# TiSi (Pnma): finding the biaxial strain in the (001) plane that gives a chosen mean nearest-neighbour distance

For TiSi (Pnma), the mean nearest-neighbour distance depends on the biaxial strain in the (001) plane. Runs with PBEsol in VASP are used to find where it equals 2.4795 Å, within 0.0020 Å. Calculations can be run only at the settings 0, +1.2, +2.4 and +3.6 %.

We begin at +1.2 %. The result is 2.4756 Å.
The value so far is too low. It is known that stretching a crystal usually moves its atoms apart. The next setting is therefore +2.4 %, on the side this points to. It gives 2.4837 Å.
The settings +1.2 % and +2.4 % are neighbours in the list of those available. The target of 2.4795 Å lies between their results. Neither result falls within the tolerance. The closer of the two is +1.2 %, with 2.4756 Å. A straight line between the two results reaches the target at about +1.8 %.